**Finding the shear strain between [100] and [001] that gives LaRhSi3 (I4mm) its wanted mean nearest-neighbour distance**

The task: find the shear strain between [100] and [001] that gives LaRhSi3 (I4mm) a mean nearest-neighbour distance of 2.5293 Å, within 0.0005 Å. We use r2SCAN in the unnamed code. Only the settings 0, +1.2, +2.4 and +3.6 % are available for a run, and the search stays within them.

At 0 %, the first calculation yields 2.5383 Å. The search starts at the end of the available range, but the value there is too high. As a result, every remaining candidate lies on one side, and +2.4 % comes next. It yields 2.5324 Å. A linear estimate from the last two runs puts the target near +3.7 %. We run the nearest available setting, +3.6 %, and obtain 2.5290 Å. The result falls within the tolerance, which completes the search.